This search goes through 10 crystals of space group P4/nmm to find one with a density of 6.574 g/cm³, within 0.200 g/cm³. The density is calculated with PBE in the unnamed plane-wave code, one candidate at a time. The mean atomic mass of each candidate is already known, as listed in the table below.

| candidate | mean atomic mass (u) |
|---|---|
| BeSe3 | 61.5 |
| MgZnS | 40.6 |
| TiH5 | 8.8 |
| Sn3Se2 | 102.8 |
| Se | 79.0 |
| VAsF | 48.3 |
| ZnTl2 | 158.0 |
| MgCd2Se | 82.0 |
| TaH | 91.0 |
| CsSb2 | 125.5 |

Here a trend helps: among crystals of space group P4/nmm, a higher mean atomic mass mostly goes with a higher density, according to earlier results. This guides which candidate to try next.

Starting with TiH5, the calculation yields 1.368 g/cm³. That falls short, so the next candidate is BeSe3, with a higher mean atomic mass of 61.5 u. Its result is 3.562 g/cm³. Next, we draw a straight line through the last two results. It meets the target near a mean atomic mass of 133.8 u, so we take CsSb2, the closest remaining candidate at 125.5 u, and get 4.688 g/cm³. Because the result is too low, we choose ZnTl2, whose mean atomic mass of 158.0 u is higher. Its result is 9.523 g/cm³. After four runs, it is time to take stock. The rule behind the search, together with the results we have, places the wanted mean atomic mass between 125.5 u and 158.0 u. No candidate that is still untried lies in that range. Of everything computed, CsSb2 came nearest, at 4.688 g/cm³.